### The effective electron mass of crystals of three elements: locating a target value

Which crystal has an effective electron mass of 0.65 mₑ, within 0.04 mₑ? There are 14 crystals of three elements to choose from. We calculate the effective electron mass for one at a time, with PBEsol in CP2K. Each candidate's minimum direct gap is known from earlier calculations and is shown in the table.

```
candidate,structure,minimum direct gap (eV)
TiGe2O6,C2,4.03
Al4SbAs3,P-43m,0.67
Al5SbAs4,R3m,0.61
NbGaO4,P2/c,3.12
LiNbS2,P6_3/mmc,1.63
Si2PbC3,Imm2,0.59
ScIn3O6,Cm,1.66
Zr3HfO8,I-42m,4.12
LiInTe2,I-42d,1.35
Cs2BrCl,P4/mmm,4.52
NaNbS2,P6_3/mmc,1.35
AuSbO2,P3m1,1.13
Li3Ag5O4,C2/m,0.66
La2Hf2O7,Cmc2_1,4.14
```

Among crystals of three elements, a larger minimum direct gap mostly goes with a larger effective electron mass. This is known from earlier results, and it guides our choice. For Al5SbAs4, the first candidate, we get 0.10 mₑ. The value falls short of the target. Next is NbGaO4, with a larger minimum direct gap, namely 3.12 eV. The calculation gives 1.02 mₑ. By a linear estimate, the target needs a minimum direct gap of about 2.11 eV. The nearest crystal left is ScIn3O6, with 1.66 eV. Its value is 0.24 mₑ. After three runs, the search ends without a match for 0.65 mₑ. The minimum direct gap we need lies between 1.66 eV and 3.12 eV. This follows from the results and the rule that guided the search. No untried candidate lies in that window. The closest value we found was 1.02 mₑ, for NbGaO4.